We sought to identify which of 13 crystals that contain gallium has a longitudinal speed of sound of 5.21 km/s, to within 0.04 km/s, by calculating the longitudinal speed of sound of one candidate at a time with GFN1-xTB in tblite 0.8.0.

The following table gives the known mean atomic mass of each candidate.

```
candidate,structure,mean atomic mass (u)
AlGa2In3P6,P31m,58.06
Ga4SbAs2P,I-42m,72.68
GaAl3As4,P3m1,56.29
AlGaIn2P4,P-4m2,56.28
Al5GaP6,P31m,32.54
Al2Ga2SbAsP2,Pm,56.51
Al5GaAs4P2,Cm,47.19
GaInAsP,Pmm2,72.61
GaInAs2,P-4m2,83.60
Al3Ga3As5P,Cm,57.97
GaInP2,R3m,61.62
AlGa3SbP3,P3m1,56.35
AlGa3SbAs2P,Cm,67.34
```

Among crystals that contain gallium, earlier results show that a higher mean atomic mass generally goes with a lower longitudinal speed of sound. This trend guided the choice of candidates. For the first candidate, AlGa2In3P6, the calculation gave 5.30 km/s. Since the value was too high, GaInP2 was calculated next, its mean atomic mass of 61.62 u being higher. The result was 5.19 km/s. This crystal thus satisfies the target of 5.21 km/s and concludes the search.